Out of 10 crystals of space group Cm, which one has a minimum direct gap of 1.49 eV, to within 0.05 eV? I calculated the candidates one by one with LDA in GPAW. All structures used here come from an earlier relaxation with PBEsol.

For each candidate, the known mean atomic mass is given in the following table.

```json
[
  {"candidate": "AlGa4BN6", "mean atomic mass (u)": 33.4},
  {"candidate": "Y2ScAlGaN5", "mean atomic mass (u)": 39.0},
  {"candidate": "Ga5InAs3P3", "mean atomic mass (u)": 65.1},
  {"candidate": "MgZn2O3", "mean atomic mass (u)": 33.8},
  {"candidate": "Al3In3As5P", "mean atomic mass (u)": 69.2},
  {"candidate": "ZnSn5O6", "mean atomic mass (u)": 62.9},
  {"candidate": "Mn2CuAsSe4", "mean atomic mass (u)": 70.5},
  {"candidate": "AlGaIn2O6", "mean atomic mass (u)": 42.2},
  {"candidate": "Al2GaSb2As", "mean atomic mass (u)": 73.7},
  {"candidate": "Sn4Se3S5", "mean atomic mass (u)": 72.7}
]
```

To choose the next candidate, it helps that for crystals of space group Cm a higher mean atomic mass has mostly gone with a smaller minimum direct gap in earlier results.

1. The first candidate, Sn4Se3S5, gives 0.36 eV.
2. This is too low. Going to a lower mean atomic mass leads to Y2ScAlGaN5, at 39.0 u, which gives 1.38 eV.
3. From a straight line through the two most recent results, the target should sit at a mean atomic mass of about 35.4 u. The best match left is MgZn2O3 at 33.8 u, giving 1.54 eV.

With this result the crystal counts as a match for 1.49 eV, and no further candidates need to be checked.